Which of 10 crystals of space group C2/m has a formation energy of -0.2149 eV/atom, within 0.0500 eV/atom? We calculate the formation energy with PBE in CP2K, one candidate at a time. The table below lists the volume per atom for every candidate, taken from earlier calculations.

```
candidate,volume per atom (Å³)
CuInS2,18.377
InCo2CuO4,11.233
ScGaN2,10.762
MgHf4Al6Au,17.846
Hf4Al6AgAu,17.556
Ag2SnPbS4,21.538
W3MoSi8,13.638
SiGeSn2O8,10.828
Ta2Nb5C7,11.184
Ga2O3,11.097
```

Earlier results for crystals of space group C2/m link the two properties: a larger volume per atom mostly comes with a higher formation energy. This holds for crystals of space group C2/m, and we use it to guide the choice.

First up is InCo2CuO4, with a formation energy of -0.8556 eV/atom. Too low. The next candidate should have a larger volume per atom. We choose MgHf4Al6Au, whose volume per atom is 17.846 Å³, and get -0.4139 eV/atom. A straight line through the last two results puts the target at a volume per atom of about 20.825 Å³. Of the crystals left, Ag2SnPbS4 comes nearest, at 21.538 Å³. It gives -0.2403 eV/atom. It meets the target within the tolerance. We have found our crystal.